We want to find the biaxial strain in the (001) plane at which Zr3HfO8 (P-4m2) has a density of 7.398 g/cm³, within 0.020 g/cm³. The runs are done with PBEsol in VASP 6.6.1. Keep in mind that calculations are available only at -2, -1, 0, +1 and +2 %, so the answer has to be one of these settings.

The calculation at −2 % comes out at 7.513 g/cm³. So far the result is too high. Recall that stretching a crystal usually lowers its density. Following that, we try 0 % next and obtain 7.285 g/cm³. From the last two runs, a linear estimate gives roughly −1.0 %. The closest available choice is −1 %, where we find 7.399 g/cm³. The target is met within the tolerance, and the search is complete.

All runs discussed so far are collected below in the order in which they were made.

```
strain (%)  density (g/cm³)
−2                    7.513
0                     7.285
−1                    7.399
```